### Search over biaxial strain in its plane for a set film height of BiSbTeSe2 (single layer)

Question: at which biaxial strain in its plane does the film height of BiSbTeSe2 (single layer) reach 7.277 Å, within 0.010 Å? Calculations with r2SCAN in the unnamed plane-wave code are used to find out. The available settings are -2, -1, 0, +1 and +2 %, and no others can be run.

At 0 % the result is 7.206 Å. With the value below target, the next run goes to -1 % to see the trend. It gives 7.277 Å. That is within the tolerance of the target, so the search stops here.